Screening crystals that contain strontium by effective electron mass

Which of 10 crystals that contain strontium had an effective electron mass of 1.05 mₑ, within 0.03 mₑ? We calculated one candidate after another with PBE+D3 in SIESTA 5.4.2.

From earlier calculations, the candidates had the following values of band gap:

```
candidate,band gap (eV)
BaSrH3NO6 (P-6),2.62
Sr5CdO6 (Pmmm),2.22
BaSrO4 (Pmmn),2.54
Ba2Sr3CdO6 (Pmm2),1.79
Ba4SrCdO6 (Pmmm),1.77
BaSrO4 (P4/mmm),2.66
SrO2 (I4/mmm),2.77
Ba3Sr2CdO6 (Pmmm),0.87
SrCaSn2O6 (Fm-3m),0.80
SrSnO3 (Pnma),1.62
```

Earlier results for crystals that contain strontium showed that those with a larger band gap mostly had a larger effective electron mass, and this guided the choice.

1. We started with Ba3Sr2CdO6, which gave 0.41 mₑ.
2. The value fell short of the target, so we moved to a larger band gap and took SrSnO3 (1.62 eV), which gave 0.43 mₑ.
3. This was too low, so the next candidate had a larger band gap: Sr5CdO6, at 2.22 eV. It gave 0.41 mₑ.
4. The result for Sr5CdO6 moved away from the target, against the rule of thumb, so the band gap was not all that counted. The search went on. To bring the value up, we picked SrO2, with a larger band gap of 2.77 eV, and obtained 1.05 mₑ.

It met the target of 1.05 mₑ, so no further crystals were examined.